## Finding a target elastic constant C12 in crystals of space group Pn-3m

The task is to find, among 10 crystals of space group Pn-3m, a crystal with an elastic constant C12 of 47.8 GPa, give or take 3.0 GPa. We compute the candidates one by one with PET-MAD-S 1.6 in UPET 0.3.1.

Earlier calculations give the mean nearest-neighbour distance of each candidate. They are listed below.

| candidate | mean nearest-neighbour distance (Å) |
|---|---|
| In2O | 2.159 |
| Au2O | 2.048 |
| Hg3P2 | 2.719 |
| Na2O | 2.154 |
| Hg3Bi2 | 3.033 |
| Cu2O | 1.837 |
| Hg3As2 | 2.805 |
| Ag2S | 2.349 |
| Au2S | 2.295 |
| Ag2O | 2.063 |

Earlier results for crystals of space group Pn-3m show that a larger mean nearest-neighbour distance mostly goes with a lower elastic constant C12. This guides the choice.

We start with Au2O, which gives 106.5 GPa. Too high. Next is Hg3As2, whose mean nearest-neighbour distance is larger, at 2.805 Å. The result is 46.2 GPa. That matches 47.8 GPa. The search ends after two runs.